# A crystal with a prescribed ionisation energy from among films with (11-20) faces that contain sulfur

Among 8 films with (11-20) faces that contain sulfur, I looked for one with an ionisation energy of 6.004 eV within 0.050 eV, calculating the ionisation energy with PBE in SIESTA 5.4.2 for one candidate at a time. Table 1 lists the band gap of each candidate, taken from earlier calculations.

```
candidate          crystal structure   film  band gap (eV)
Pb2SeS(11-20)                   R-3m  4.3 Å          1.720
InCuSeS(11-20)                   R3m  6.0 Å          0.388
Hg5Te2Se2S(11-20)                R3m  4.5 Å          1.625
Cd5SeS4(11-20)                   R3m  6.3 Å          1.890
MgZn2CdS4(11-20)                P3m1  9.9 Å          2.463
Pb5SeS4(11-20)                  R-3m  4.3 Å          1.749
Cd2SeS(11-20)                   R-3m  7.9 Å          0.315
Zn2SeS(11-20)                    R3m  7.9 Å          2.299
```

For films with (11-20) faces that contain sulfur, previous results indicate that the ionisation energy is mostly higher when the band gap is larger. This guided my selection.

1. I began with InCuSeS(11-20) and found an ionisation energy of 4.862 eV.
2. This is too low, so I turned to a crystal with a larger band gap: Cd5SeS4(11-20), whose band gap is 1.890 eV. It gave 5.845 eV.
3. A straight line through the last two results puts the target at a band gap of about 2.133 eV. Of the remaining candidates, Zn2SeS(11-20) comes closest, at 2.299 eV, and it gave 6.034 eV.

The crystal thus meets the criterion, and the search was complete after three runs.